To find the strain along [1-100] under uniaxial stress at which HfSeS (P3m1) has a volume per atom of 23.22 Å³, within 0.02 Å³, a series of rev-vdW-DF2 calculations was run in CP2K. Runs can be performed at -1.5, -0.75, 0, +0.75 and +1.5 %, and at no settings in between.

Starting from +0.75 %, the first result is 23.26 Å³. At this point the result is too high. It is known that stretching a crystal usually gives it more volume. This points the search toward 0 %, where the value is 23.15 Å³. Both neighbouring settings, 0 % and +0.75 %, miss the tolerance, although the target of 23.22 Å³ lies between their results. The search therefore reports +0.75 % as the closest, with 23.26 Å³. Interpolating linearly between the two results gives an estimate of about +0.48 %.